**Determination of the share of Sr replaced by Ca at which Sr3PbO (Pm-3m) attains a specified bulk modulus**

Calculations with PBEsol in VASP are used to establish the share of Sr replaced by Ca that gives Sr3PbO (Pm-3m) a bulk modulus of 47 GPa, to within 1 GPa. No settings other than 0, 33.3, 66.7 and 100 % are available for runs.

A first calculation is made at 100 %, with the result 57 GPa. At the outermost setting used in the first run, the value came out too high, which leaves only the settings on one side. Of these, 33.3 % is taken next and gives 50 GPa. On a straight line through the last two results the target lies near 5 %. This is approximated by 0 %, which gives 46 GPa. The tolerance is met, and no further runs are needed. In all, three runs were made.